Among 11 crystals of space group R-3c, one with a volume per atom of 20.1 Å³ is sought. The tolerance is 0.7 Å³. Calculations use PBE in the unnamed code and cover one candidate per run. The following table gives each candidate with its mean atomic mass, known beforehand.

```
candidate  mean atomic mass (u)
Ge3As2                       74
In3As2                       99
Ga3P2                        54
Cd3F2                        75
LiNbO3                       30
Cd2P3                        64
AlP3                         30
Sb3As2                      103
Ta3I2                       159
Cu                           64
Sn2Sb3                      121
```

The choice of candidates relies on earlier results for crystals of space group R-3c. There, the volume per atom mostly rises with the mean atomic mass. Those with a higher mean atomic mass mostly have a larger volume per atom.

The search starts with In3As2. The calculated volume per atom is 29.0 Å³. The last result is too high. A crystal with a lower mean atomic mass is next. This is Ga3P2, with a mean atomic mass of 54 u. It gives 20.4 Å³. This crystal is the one sought. The search ends after two runs.